Share of S replaced by Se needed to reach a target lattice parameter b in Na3BS3 (C2/c)

Using PET-OMat-S in UPET, we determine at which share of S replaced by Se the lattice parameter b of Na3BS3 (C2/c) comes to 6.6905 Å, within 0.0200 Å. Calculations are available only at the following settings: 0, 33.3, 66.7, 83.3 and 100 %.

We begin at 66.7 %, where the calculation gives 6.9529 Å.

This is too high, and with only one run it is not yet clear which way to go. A second run is therefore made at 83.3 %, giving 6.9834 Å.

The value moved away from the target, so the next calculation goes the other way, to 33.3 %. The result is 6.8709 Å.

The last step went the right way but not far enough, so the next run goes further, to 0 %. It gives 6.7002 Å.

That result is close enough to the target of 6.6905 Å, and no further runs are needed.